Runs with r2SCAN in the unnamed plane-wave code are used to pin down the biaxial strain in the (0001) plane at which the maximum atomic spin moment of YNb3Mn3Ge6 (P6mm) equals 2.48 μB, to within 0.02 μB. Before these calculations, all structures were relaxed with PBEsol. Only -1.6, -0.8, 0, +0.8 and +1.6 % are on offer as run settings.

At 0 % the calculation returns 2.59 μB. The value is above the target. With only one point the direction is unknown, so we try +1.6 %, which gives 2.99 μB. On a straight line through the last two results, the target would lie at about -0.44 %. The nearest setting to hand is -0.8 %. It gives 2.53 μB. The last step went the right way but not far enough, so the next run is at -1.6 %, further on. It gives 2.47 μB. That is within the tolerance of the target, so the search stops here after four runs.